# How the biaxial strain in the (001) plane controls the band gap of HgI2 (P4_2/nmc)

Here the task is to find which biaxial strain in the (001) plane gives HgI2 (P4_2/nmc) a band gap of 1.349 eV, within 0.008 eV, and r2SCAN+rVV10 calculations in VASP 6.6.1 do the work. The geometries used here come from an earlier relaxation with PBE+D3(BJ). Keep in mind, though, that runs are possible at -2.4, -1.2, 0, +1.2 and +2.4 % and nowhere in between.

Our opening run at 0 % yields 1.373 eV. That is too high, and from a single run we can't tell which way to move, so the second run goes at -2.4 %. It gives 1.430 eV. Following a straight line through the last two results lands us near +1.0 %. Running at the closest setting, +1.2 %, we get 1.333 eV. No available setting reaches the target. Between 0 % and +1.2 %, which are neighbours, the results straddle 1.349 eV without either landing within the tolerance. The closer result belongs to +1.2 %, at 1.333 eV, and if we draw a straight line between the two points, the target falls at about +0.7 %.